## Search among crystals that contain indium for a given band gap

The question here is which of 13 crystals that contain indium has a band gap of 3.83 eV, within 0.10 eV. I calculated the band gap for one candidate at a time with HSE06@PBE in GPAW. All structures had first been relaxed using PBEsol.

For all candidates the mean atomic mass is known beforehand, as shown here.

| candidate | structure | mean atomic mass (u) |
|---|---|---|
| YAl2InN4 | P2/m | 39.21 |
| AlIn3N4 | Cm | 53.43 |
| Ga5InSb2AsP3 | Pm | 72.90 |
| Ga3In5P8 | C2 | 64.44 |
| RbInBr4 | P2_1/c | 86.65 |
| In2O3 | Pnma | 55.53 |
| Ga3InO6 | R3 | 42.00 |
| Li6InAuS4 | R-3 | 40.14 |
| Zn2Al2GaInO8 | C2/m | 35.52 |
| AlInO3 | R3m | 37.96 |
| LuGa2InO6 | P-3m1 | 52.52 |
| Al5InN6 | R3 | 27.81 |
| MgIn2GeN4 | I-4 | 47.83 |

Among crystals that contain indium, a higher mean atomic mass has mostly gone with a smaller band gap in earlier results. This guided the choice of candidates.

1. A first calculation for AlIn3N4 gave 1.37 eV.
2. To bring the value up, I chose Al5InN6, whose mean atomic mass is lower at 27.81 u. Its result was 4.20 eV.
3. From the last two results, a linear estimate pointed to a mean atomic mass of about 31.16 u. Among the remaining candidates, Zn2Al2GaInO8 was closest, with 35.52 u, and its result was 4.22 eV.
4. With Zn2Al2GaInO8, the value moved away from the target instead of toward it, so the mean atomic mass cannot be the only factor. To bring the value down, I chose Li6InAuS4, whose mean atomic mass is higher at 40.14 u. Its result was 2.00 eV.
5. A straight line through the last two results put the target at a mean atomic mass of about 36.33 u. Of the remaining candidates, AlInO3 came nearest (37.96 u) and gave 3.86 eV.

This crystal is the one that was sought, and the search ended after five runs.